Screening crystals that contain bromine by density

Which of 12 crystals that contain bromine has a density of 1.84 g/cm³, within 0.20 g/cm³? The density was calculated with PBE in VASP, one candidate at a time. The table below gives the mean atomic mass of each candidate, which is known beforehand.

```
candidate            mean atomic mass (u)
AgBr2 (cubic Laves)                 89.23
FeBr4 (P-43m)                       75.09
TaBr (zinc blende)                 130.43
KBr (zinc blende)                   59.50
Ca2Br3 (R-3m)                       63.97
Li3BrO (Pm-3m)                      23.34
C3BrN (R-3c)                        25.99
CoBr4 (I4/mmm)                      75.71
Zr2Br (P6/mmm)                      87.45
RbBr (P-3m1)                        82.69
ZrSeBr (P6_3/mmc)                   83.37
PtBr (rock salt)                   137.49
```

Earlier results for crystals that contain bromine show that those with a higher mean atomic mass mostly have a higher density. This guides the choice of the next candidate.

Starting with FeBr4, the calculated density is 3.45 g/cm³. The result lies above the target. We therefore moved to a lower mean atomic mass and tried KBr (59.50 u), which gives 1.91 g/cm³. The search is finished: this is the crystal that was sought, found after two runs.